The question taken up next concerns WS2 (single layer): which biaxial strain in its plane gives it a minimum direct gap of 1.88 eV, to within 0.02 eV? It is settled by calculations with PBEsol in VASP. Calculations are available at -1, -0.5, 0, +0.5 and +1 % and at no other settings.

At 0 %, the starting point, the result is 1.94 eV. This is too high. Since a single run does not show in which direction to move, a second run is made at −1 %. It gives 2.10 eV.

Fitting a straight line to the last two runs gives an estimate of about +0.38 % for the target. With +0.5 % as the nearest available setting, the result is 1.87 eV. That is close enough to the target of 1.88 eV, so no further run is needed.